This section looks at the film height of TiSnSe2S2 (single layer). We look for the biaxial strain in its plane where it equals 3.195 Å, within 0.008 Å. All runs use PBE in VASP 6.6.1. Only the following settings are possible for the runs: 0, +1.5, +3 and +4.5 %.

The first run is at 0 %. It gives 3.253 Å.

The search started at one end of the range, and the result was too high. That leaves only the settings on one side. I chose +1.5 % for the next run. The result was 3.199 Å. This is within the tolerance of the target, so the search ends.